Goal: an elastic constant C44 of 174.79 GPa, within 6.00 GPa, among 11 crystals that contain carbon. Candidates are run singly with PET-OMat-S in UPET 0.3.1. Earlier calculations provide the following formation energies for the candidates.

```
candidate          formation energy (eV/atom)
Nb2Cr2SiC3 (P3m1)                       −0.20
Sc3TlC (Pm-3m)                          −0.65
LiCo3C (Pm-3m)                           0.04
Hf5C2N3 (I4/mmm)                        −1.53
TiAlC2 (R-3m)                           −0.11
ZrTiC2 (P6_3mc)                         −0.36
NbC (zinc blende)                        0.03
Mn4AlInC2 (P-6m2)                       −0.14
Ti2CrWC4 (R-3m)                         −0.41
TiW2CN2 (P-6m2)                         −0.81
HfTaNb2C4 (R3m)                         −0.70
```

The choice is guided by earlier results for crystals that contain carbon: where the formation energy is higher, the elastic constant C44 is mostly lower. The first candidate is HfTaNb2C4, with an elastic constant C44 of 200.42 GPa. Ti2CrWC4 follows, chosen for its higher formation energy of −0.41 eV/atom. Result: 175.63 GPa. With this result inside the tolerance, this crystal is the answer. The search ends.